This search asks which of 12 single layers has an effective electron mass of 0.40 mₑ, within 0.02 mₑ. We calculate the effective electron mass with GLLB-SC in GPAW, one candidate at a time. The calculations start from structures already relaxed with PBEsol.

Earlier calculations supply these values of the band gap for the candidates:

<table>
<tr><th>candidate</th><th>band gap (eV)</th></tr>
<tr><td>BiSb3S6</td><td>1.496</td></tr>
<tr><td>GeSnBi4Te8</td><td>1.173</td></tr>
<tr><td>ZrHfTiSnS8</td><td>1.603</td></tr>
<tr><td>In2Sb2Te2SeS3</td><td>1.751</td></tr>
<tr><td>CdPbBr4</td><td>4.728</td></tr>
<tr><td>Hf2TiSnS8</td><td>1.526</td></tr>
<tr><td>ZrMo2O8</td><td>5.714</td></tr>
<tr><td>W2MoTe6</td><td>1.643</td></tr>
<tr><td>BiSb3Se6</td><td>1.217</td></tr>
<tr><td>BiSb3Te6</td><td>1.396</td></tr>
<tr><td>ZrHfS4</td><td>2.212</td></tr>
<tr><td>Ga3Sb3Te2Se6S</td><td>0.544</td></tr>
</table>

For single layers, earlier results link a larger band gap to a larger effective electron mass in most cases, and the choice of the next candidate follows this trend. For ZrHfS4, the first candidate, the calculation yields 0.45 mₑ. Since the value is too high, we move to a smaller band gap and calculate In2Sb2Te2SeS3 (1.751 eV), which yields 0.56 mₑ. Against the rule of thumb, In2Sb2Te2SeS3 lands further from the target. The band gap alone does not decide the outcome. To bring the value down, the next candidate is Ga3Sb3Te2Se6S, with a smaller band gap of 0.544 eV. It gives 0.31 mₑ. The last two results, joined by a straight line, point to a band gap of about 0.979 eV. Of the candidates left, GeSnBi4Te8 lies closest with 1.173 eV. It gives 0.12 mₑ. With GeSnBi4Te8, the value moves away from the target, which shows that the band gap is not the only factor at work. To raise the value, the next candidate is W2MoTe6, with a larger band gap of 1.643 eV. It gives 0.42 mₑ. The result falls within the tolerance of the target, so this crystal is the one sought, found after five runs.